### AlAg (Pm): adjusting biaxial strain in the (001) plane to obtain a required density

For AlAg (Pm), the question is which biaxial strain in the (001) plane yields a density of 6.709 g/cm³, within 0.010 g/cm³. The answer is sought through r2SCAN calculations performed with VASP 6.6.1. The admissible settings are limited to -1.5, 0, +1.5 and +3 %.

A first calculation is made at 0 %, with the result 6.816 g/cm³.

At this stage the result is too high. It is known that stretching a crystal usually lowers its density. The search therefore moves to +3 %, where the value is 6.630 g/cm³.

On a linear estimate from the last two runs, about +1.7 % is required. The run at +1.5 %, closest to this, gives 6.714 g/cm³.

The target is thereby reached within the tolerance, which ends the search after a total of three runs.